The aim here is to find the share of Ru replaced by Ni at which the mean nearest-neighbour distance of AlRu (CsCl type) reaches 2.54 Å within 0.01 Å, using PET-OMAD-S calculations in UPET. Runs are available at 0, 33.3, 66.7 and 100 % and at no other settings, which means the setting in question can only be one of these.

The search begins at 0 %, where the result is 2.58 Å. The first run sat at one end of the available settings, and its value came out too high. That left settings on one side only, so the search moved to 33.3 %, which gave 2.52 Å. The search ended without a setting inside the tolerance. Between the neighbouring settings 0 % and 33.3 %, the results bracket 2.54 Å, yet both miss it by too much. The closest is 33.3 % with 2.52 Å, while linear interpolation places the target near 22 %.